At which biaxial strain in its plane does the electron affinity of MoSe2 (single layer) reach 3.667 eV, within 0.020 eV? I answered this with HSE06@PBE calculations in GPAW. The crystal structures were relaxed with r2SCAN before these calculations. Runs are possible at 0, +0.75, +1.5 and +2.25 % and at no other settings.

I began with 0 % and got 3.537 eV. The next run uses +0.75 % and gives 3.658 eV. I chose it because the first run, made at the extreme setting, gave a result that was too low, so only settings on one side were left. This lies within the tolerance, which ends the search after two runs.